## Determination of the share of Te replaced by S at which Sb4Te3Se3 (C2/m) attains a specified density

The question considered is which share of Te replaced by S brings the density of Sb4Te3Se3 (C2/m) to 6.3 g/cm³, with a tolerance of 0.1 g/cm³. It is answered by PBE+D3(BJ) calculations in VASP 6.6.1. The search is restricted to the computed settings, namely 0, 33.3, 66.7 and 100 %.

The search begins at 100 %, where the result is 5.4 g/cm³. A value that is too low at the outermost setting leaves only one direction open. This was the outcome of the first run, and the search continued with 33.3 %, which gave 6.1 g/cm³. A straight line through the last two runs reaches the target at about 14 %. The nearest available setting is 0 %, which gives 6.3 g/cm³. As the result falls within the tolerance, the search is complete.

For reference, every run described above is collected in the table below, in chronological order.

```
share replaced (%)  density (g/cm³)
100                             5.4
33.3                            6.1
0                               6.3
```